In this exercise, the formation energy of 11 crystals of space group Amm2 that contain sulfur is calculated one at a time with PBEsol in VASP 6.6.1 until one comes within 0.06 eV/atom of -0.41 eV/atom.

The mean atomic mass of each candidate is already known and is listed below:

```
candidate,mean atomic mass (u)
Ti2SO3,29
MgCdS2O8,27
MgZnCd2S2O2,51
Zn3CdS2O2,51
CuBiS2,84
CdCu2SnSe2S2,73
LiBiS2,70
AuBiS2,118
LiNbS3,39
AgBiS2,95
Cu5PS4Cl2,46
```

To pick the next candidate, we use a trend seen in earlier results for crystals of space group Amm2 that contain sulfur: a higher mean atomic mass mostly comes with a higher formation energy.

1. First, AgBiS2 is calculated, giving -0.17 eV/atom.
2. Since the result is too high, we pick a crystal with a lower mean atomic mass, namely CuBiS2 (84 u), and get -0.16 eV/atom.
3. Against the rule of thumb, CuBiS2 takes the result further from the target. Clearly mean atomic mass is not the only factor, and the search continues. With the value above the target, CdCu2SnSe2S2 is chosen for its lower mean atomic mass of 73 u. It yields -0.38 eV/atom.

Here the search ends, since this is the crystal we wanted.